Among 11 crystals of space group Cm that contain tin, which one has an effective hole mass of 0.21 mₑ, within 0.02 mₑ? Calculations with PBE in VASP check one candidate at a time. We already have the minimum direct gap of each candidate from earlier calculations. They are listed below.

```
candidate    minimum direct gap (eV)
HfGeSn2P4                        0.8
Si10GeSn                         0.5
Sc2Sn2Te4Se                      0.9
Pt2Sn2SeS7                       1.1
MgSnBi2O6                        3.1
Si4Ge5Sn                         0.5
HfGeSn2N4                        1.7
Zn6SnTe6Se                       0.6
Ti2SnPb3O9                       2.2
Si2SnC3                          1.3
Si4SnC5                          1.4
```

For crystals of space group Cm that contain tin, those with a larger minimum direct gap mostly have a larger effective hole mass. This guides the choice.

Start with MgSnBi2O6. The result is 1.59 mₑ. This is too high, so we need a smaller minimum direct gap. Si10GeSn has 0.5 eV. Its result is 0.20 mₑ. This crystal matches the target. The search ends.